Finding the strain along [001] under uniaxial stress that gives YZn (CsCl type) the right transverse strain

Calculations with PBEsol in VASP 6.6.1 are used to track down the strain along [001] under uniaxial stress at which the transverse strain of YZn (CsCl type) comes to 1.084 %, allowing a margin of 0.100 %. Because runs can only be performed at -3, -1.5, +1.5 and +3 %, the question comes down to choosing among these settings.

The first run, at −1.5 %, gives 0.561 %.

It is known that a crystal that is stretched in one direction usually shrinks across it. Since the value found so far is too low, the search shifts accordingly to −3 %, where the result is 1.119 %.

The result sits close enough to the target to count as a hit, and the search finishes after two runs.